### Searching films that contain cadmium for a chosen band gap

The search covers 13 films that contain cadmium. Its aim is a band gap of 2.398 eV, within 0.100 eV. Each step is one calculation with PBEsol in VASP.

Earlier calculations give the mean nearest-neighbour distance of each candidate. The table lists these values.

| candidate | crystal structure | film | mean nearest-neighbour distance (Å) |
|---|---|---|---|
| Cd3Au3Sn4Sb2(10-10) | – | 12 Å, Sb at the surface | 2.7955 |
| Cd2SnTeSe2(11-20) | P-3m1 | 6.3 Å | 2.8218 |
| Cd2Pb3Se5(010) | C2/m | 6.0 Å | 2.7564 |
| CdPb(11-20) | R-3m | 6.8 Å | 2.9949 |
| CdSn2(001) | – | 8 Å, Sn at the surface | 3.0757 |
| CdO(110) | – | 9 Å, Cd at the surface | 2.1445 |
| MgCd2Te3(010) | Imm2 | 20.6 Å | 2.7812 |
| MgCdF4(100) | Cmmm | 3.5 Å | 2.0766 |
| La3Cd4Hg2(11-20) | – | 8 Å, Cd at the surface | 3.0311 |
| Zn3Cd2Se2S3(11-20) | R3m | 4.0 Å | 2.3109 |
| CdSnTe2(001) | – | 13 Å, Cd at the surface | 2.9438 |
| HfCdAs2O8(100) | I-4m2 | 10.3 Å | 1.7922 |
| CdHg2Te3(010) | Imm2 | 20.8 Å | 2.7932 |

Earlier results for films that contain cadmium show a trend. Those with a larger mean nearest-neighbour distance mostly have a smaller band gap. This guides the choice of candidate.

1. The calculation for HfCdAs2O8(100) comes first. Its band gap is 2.507 eV.
2. This is above the target. The next candidate should have a larger mean nearest-neighbour distance. The choice is MgCdF4(100) (2.0766 Å), which gives 2.956 eV.
3. The step to MgCdF4(100) went the wrong way. The rule of thumb does not always hold. The mean nearest-neighbour distance is one factor among others. Since the value is too high, we choose Zn3Cd2Se2S3(11-20), whose mean nearest-neighbour distance is larger, at 2.3109 Å. Its result is 2.467 eV.

This result meets the target of 2.398 eV. The search ends with this crystal.